For W2Se3S (Cm), the biaxial strain in the (001) plane is varied until the density is 8.57 g/cm³ within 0.01 g/cm³. Each run is an r2SCAN+rVV10 calculation in VASP. The settings open to us are limited to 0, +0.8, +1.6 and +2.4 %.

The first run, at +2.4 %, gives 8.47 g/cm³.

Next run: +0.8 %, chosen because the value is too low and stretching a crystal usually lowers its density. It gives 8.65 g/cm³.

Drawing a straight line through the last two results puts the target near +1.51 %. Next run at +1.6 %, the nearest available, gives 8.56 g/cm³.

Close enough to 8.57 g/cm³, and the search stops here.

All runs above, in order of execution:

| strain (%) | density (g/cm³) |
|---|---|
| 2.4 | 8.47 |
| 0.8 | 8.65 |
| 1.6 | 8.56 |